# Tuning the mean nearest-neighbour distance of SrTiO3 (Amm2) by varying the strain along [100] under uniaxial stress

For SrTiO3 (Amm2), a mean nearest-neighbour distance of 2.0874 Å is wanted, with a tolerance of 0.0010 Å. The strain along [100] under uniaxial stress is changed from run to run, and the mean nearest-neighbour distance is calculated each time with r2SCAN in the unnamed plane-wave code. Runs are restricted to a fixed set of settings, namely -0.8, 0, +0.8 and +1.6 %.

A value of 2.0694 Å is found in the first run, which is made at 0 %. The result obtained so far is too low. This can be corrected by using the fact that stretching a crystal usually moves its atoms apart. On that basis +1.6 % is chosen, giving 2.0871 Å. The result is close enough to the target, 2.0874 Å, and no further runs are needed. In total, two runs were made.